Goal: the share of Ti replaced by Pb at which the lattice parameter c of Ti2AlN (P6_3/mmc) reaches 13.94 Å, within 0.07 Å. Calculations with PBEsol in the unnamed plane-wave code answer this. Calculations can be run at 0, 2.78, 6.25 and 25 % and at no other settings.

At 0 %, the first run gives 13.53 Å.

Result of the first run: too low, at the end of the range of settings. The search therefore continues on the one remaining side, with 6.25 %, which gives 13.91 Å.

The target, 13.94 Å, is met within tolerance. Search complete.